For SnS (Pnma), we look for the biaxial strain in the (100) plane at which the minimum direct gap equals 0.99 eV to within 0.01 eV. Each run uses rev-vdW-DF2 in VASP. Structures used here come from earlier relaxations with rVV10. The setting can take the values -2.4, -1.2, 0, +1.2 and +2.4 %, and runs at intermediate settings are not possible.

At 0 %, the first result is 1.05 eV. This is too high, and one run does not show which way to go. A second run at −2.4 % gives 0.91 eV. A straight line through the last two runs reaches the target at about −1.0 %. The nearest available setting is −1.2 %, which gives 0.99 eV. The result is close enough to 0.99 eV, and no further runs are needed.